Finding a crystal with a chosen defect formation energy among gallium vacancies

This section records a search among 11 gallium vacancies for one with a defect formation energy of 2.29 eV, with a tolerance of 0.30 eV. Candidates are calculated one after another with PET-OMat-S using UPET.

Values of the outward shift of the neighbours for all candidates, obtained in earlier calculations, are collected in the table below.

```
candidate   crystal structure                                      defect  mean outward shift of neighbours (Å)
Ga3AlN4                    Cm  Ga vacancy (site 2 of 3), cell of 31 atoms                                 0.181
Al4Ga2P3N3               P3m1  Ga vacancy (3-fold site), cell of 47 atoms                                 0.295
Be3Ga                   P-6m2                Ga vacancy, cell of 47 atoms                                −0.115
Ga2O3                    R-3c                Ga vacancy, cell of 39 atoms                                 0.183
ScAl3Ga2N6                 Cm  Ga vacancy (site 1 of 2), cell of 35 atoms                                 0.172
GaInO3                    R32                Ga vacancy, cell of 39 atoms                                 0.215
AlGaO3                    R3c                Ga vacancy, cell of 39 atoms                                 0.164
LiGa                    Fd-3m                Ga vacancy, cell of 31 atoms                                −0.316
Al3Ga2AsP4                 Cm  Ga vacancy (site 1 of 2), cell of 29 atoms                                −0.068
GaRu                CsCl type                Ga vacancy, cell of 31 atoms                                 0.011
Ga2S3                      Cc  Ga vacancy (site 1 of 2), cell of 29 atoms                                −0.298
```

For gallium vacancies, previous results indicate that the outward shift of the neighbours and the defect formation energy tend to rise together, a larger outward shift of the neighbours mostly accompanying a higher defect formation energy. The next candidate is chosen with this in mind.

1. The first candidate is the Ga vacancy in Ga3AlN4, with a defect formation energy of 6.86 eV.
2. This is too high, so the next candidate has a smaller outward shift of the neighbours: the Ga vacancy in Be3Ga, with −0.115 Å. It gives −0.47 eV.
3. On a straight line through the two latest results, the target corresponds to an outward shift of the neighbours of about −0.004 Å. Among the remaining candidates the Ga vacancy in GaRu is nearest, with 0.011 Å. Its value is 2.42 eV.

This is the crystal sought, as its value is close enough to 2.29 eV.